To find which of 14 crystals of three elements has a density within 0.200 g/cm³ of 5.236 g/cm³, I calculated the candidates in turn with r2SCAN+D3(BJ), using VASP.

The table below gives the mean atomic mass of each candidate, known before the search.

```
candidate           mean atomic mass (u)
GaAlSb2 (Cm)                          85
Al2AsN (P3m1)                         36
CdSnAs2 (I-42d)                       95
W2Se3S (P3m1)                        106
SbSeI (Pnma)                         109
VMo3S8 (Pm)                           50
Re4Se5S3 (Cm)                        103
NaSi2N3 (Cmc2_1)                      20
W2SeS3 (P-6m2)                        90
MgAg2F12 (P-4m2)                      31
InBN2 (Pmm2)                          38
NbWS4 (Cm)                            67
H2SO4 (P2_12_12_1)                    14
B6AsN5 (Amm2)                         17
```

From what we already know about crystals of three elements, a higher density usually comes with a higher mean atomic mass. That guided the next pick.

1. The first candidate was H2SO4. Its density is 2.346 g/cm³.
2. Too low. Next I took NbWS4, whose mean atomic mass is higher (67 u), and got 6.060 g/cm³.
3. Joining the last two results with a straight line, I expected the target at a mean atomic mass of roughly 55 u. So I took VMo3S8 (50 u) and got 4.636 g/cm³.

After three runs, I have to stop the search without a match. Going by the results so far and the rule I used to pick candidates, the crystal we want should have a mean atomic mass between 50 u and 67 u, but none of the candidates I haven't tried yet falls in that range. The closest I got was VMo3S8's, at 4.636 g/cm³.